## Finding the strain along [0001] under uniaxial stress at which Co3PdSi3Ge (R3) reaches a target volume per atom

Which strain along [0001] under uniaxial stress gives Co3PdSi3Ge (R3) a volume per atom of 12.08 Å³, to within 0.01 Å³? This is determined by calculations with PBE in VASP. Runs are possible at -3.6, -2.4, -1.2 and 0 % only.

Starting at 0 % gives 12.13 Å³.

Stretching a crystal usually gives it more volume. With the value too high, −1.2 % is the next setting, and it yields 12.08 Å³.

That meets the target of 12.08 Å³. Search complete.